This search looks for the share of Ga replaced by Al at which the mean nearest-neighbour distance of Ga2O3 (R-3c) hits 1.927 Å to within 0.003 Å, using r2SCAN as implemented in the unnamed code. Only 0, 25, 50, 75 and 100 % are available as settings for a run.

Starting point: 25 %, which gives 1.901 Å. That is too low, and a single run does not tell us which way to go, so we make a second run at 50 %. It gives 1.879 Å. The last step went the wrong way, so we go to the other side, to 0 %. It gives 1.925 Å. The result lies within the tolerance, and we stop the search at this point.